### Screening of crystals of space group P2_1/c by band gap

Which of 10 crystals of space group P2_1/c has a band gap of 2.47 eV, within 0.20 eV? Candidates were calculated one at a time with PBE0 in VASP 6.6.1. The structures used here came from an earlier relaxation with PBE.

The candidates, with their mean atomic mass as already known:

```
candidate  mean atomic mass (u)
BaGa2As2                     85
Mg3N2O8                      18
HfSiO4                       45
GeSnN2                       55
HfO2                         70
SiGeO4                       27
Mg3P2O8                      20
AgP2                         57
Mg3As2O8                     27
La2ScInO6                    53
```

The candidates were ordered using earlier results for crystals of space group P2_1/c: in those, a higher mean atomic mass mostly meant a smaller band gap.

The calculation for Mg3As2O8, taken first, gave 6.28 eV.

This was too high, so a crystal with a higher mean atomic mass came next: HfO2, whose mean atomic mass was 70 u. It gave 6.28 eV.

The value was above the target. A higher mean atomic mass was needed, and BaGa2As2, at 85 u, gave 2.36 eV.

This one fell within the tolerance and was taken as the result of the search for 2.47 eV.